For SiGe (Cm), the question is which share of Ge replaced by Bi gives a lattice parameter b of 3.973 Å within 0.004 Å. Each run is a MACE-MPA-0 calculation in MACE. The entries for this crystal cover 0, 5.56, 8.33 and 16.67 % and no other settings.

A first calculation at 5.56 % yields 3.958 Å. Too low so far. A second run at 0 % fixes the direction and gives 3.926 Å.

By linear estimate from the last two runs, the target lies near 8.2 %. The run at 8.33 %, the closest setting available, gives 3.975 Å. The result meets the target of 3.973 Å within the tolerance. The search is complete.

All runs described above are listed below in the order in which they were made.

```
share replaced (%)  b (Å)
5.56                3.958
0                   3.926
8.33                3.975
```